The task is to find, among 9 crystals that contain nitrogen, the one with a mean nearest-neighbour distance of 1.6438 Å within 0.0200 Å. Calculations with PBE+D3(BJ) in GPAW 26.7.0 treat the candidates one by one. Below, the table shows the mean atomic mass of each candidate, available beforehand.

```
candidate          mean atomic mass (u)
Ga3AlN4 (P3m1)                       37
SiGeN2F2 (Cmmm)                      28
Cu4HN (P-43m)                        45
ScB3N4 (P-6m2)                       17
In2PN (P3m1)                         69
Zn2NCl (P3m1)                        45
Li2PbAsN (P4/mmm)                    62
AsPN2Cl4 (Cm)                        34
Li2PbSbN (P4/mmm)                    71
```

Among crystals that contain nitrogen, a higher mean atomic mass mostly goes with a larger mean nearest-neighbour distance, according to earlier results. The search uses this to choose candidates. Li2PbSbN comes first and gives 2.3728 Å. The result exceeds the target. The search moves to a lower mean atomic mass and takes SiGeN2F2 (28 u), which gives 1.8766 Å. Since the value lies above the target, the search picks ScB3N4, whose mean atomic mass of 17 u is lower. It gives 1.6455 Å. The search ends here, after three runs, with this crystal as the answer.